### ScRu (CsCl type): finding the right share of Sc replaced by Ti for a target linear thermal expansion coefficient at 300 K

Here's the question. At what share of Sc replaced by Ti does the linear thermal expansion coefficient at 300 K of ScRu (CsCl type) reach 6.9 ×10⁻⁶/K, within 0.1 ×10⁻⁶/K? We answer it with PBEsol calculations in VASP. We can't pick any setting we like. We can run at 0, 25, 50, 75 and 100 %, and only there.

The first run is at 50 %, and it gives 7.9 ×10⁻⁶/K.
We're above the target. Which way to move? One run can't say. So we try 100 %, and get 6.4 ×10⁻⁶/K.
Put a straight line through those two points. The target sits at roughly 83 %. We run 75 %, the nearest setting, and get 7.1 ×10⁻⁶/K.
So the search ends without a match. The target is 6.9 ×10⁻⁶/K. It sits between 75 % and 100 %. There is no setting between those two. The best we have is 75 %, which gives 7.1 ×10⁻⁶/K. A linear estimate puts the target at about 82 %.